## Crystals of space group Pmc2_1 screened by density

The question was which of 9 crystals of space group Pmc2_1 had a density of 6.3 g/cm³, within 0.1 g/cm³. It was answered by PBE calculations in VASP, one candidate after another.

The table below gives the known mean atomic mass of each candidate.

```
candidate  mean atomic mass (u)
BaTe                      132.5
Y3SiC                      61.4
NaBeF3                     17.8
CsGe2S2                    68.5
PtGe                      133.9
ZnSnN2                     53.0
CdZnS2                     60.5
GaAlN2                     31.2
ZnCdSe2                    83.9
```

Among crystals of space group Pmc2_1, a higher mean atomic mass mostly went with a higher density in earlier results, and the search made use of this.

PtGe was taken as the first candidate. Its density was 12.6 g/cm³. The result was above the target, and the next candidate was chosen with a lower mean atomic mass. This was ZnSnN2 (53.0 u), which gave 6.3 g/cm³. The search ended here, since this crystal was the one being looked for.